This section searches 11 crystals of space group Cmcm for a density of 5.379 g/cm³, with a tolerance of 0.300 g/cm³. Each candidate is calculated in turn with PET-OMAD-S using UPET.

The candidates and their known mean atomic mass are listed in the table below.

| candidate | mean atomic mass (u) |
|---|---|
| NaMg2 | 23.9 |
| Li2AuP | 60.5 |
| SiO2 | 20.0 |
| NaHg | 111.8 |
| YGa | 79.3 |
| Ca2InN | 52.2 |
| Nb3N5 | 43.6 |
| InAg2 | 110.2 |
| MgHfH3 | 41.2 |
| K2LiSb | 51.7 |
| Hf3AlN | 115.3 |

Earlier results for crystals of space group Cmcm show that those with a higher mean atomic mass mostly have a higher density. This guides the choice of candidates.

Starting with Hf3AlN, the density is found to be 11.695 g/cm³. To bring the value down, the next candidate is MgHfH3, with a lower mean atomic mass of 41.2 u. Its result is 6.878 g/cm³. Too high a value calls for a lower mean atomic mass, so NaMg2 (23.9 u) follows. It gives 1.560 g/cm³. Taken together with the rule that guided the search, the results so far place the mean atomic mass of the wanted crystal between 23.9 u and 41.2 u. None of the untried candidates has a mean atomic mass in that interval, so the search ends here after three runs. The closest result was that of MgHfH3, at 6.878 g/cm³.